Finding the pressure at which TiTaRu2 (Heusler) reaches a given volume per atom

Using SevenNet and SevenNet-0, we sought the pressure at which the volume per atom of TiTaRu2 (Heusler) comes to 15.00 Å³, with a tolerance of 0.03 Å³. Runs are available only at 0, 3, 6 and 12 GPa.

The first run, at 3 GPa, gives 15.18 Å³. The value so far is too high. Since pressure lowers the volume per atom, the next setting is 6 GPa, which gives 15.00 Å³. The target, 15.00 Å³, is met within tolerance, and the search ends.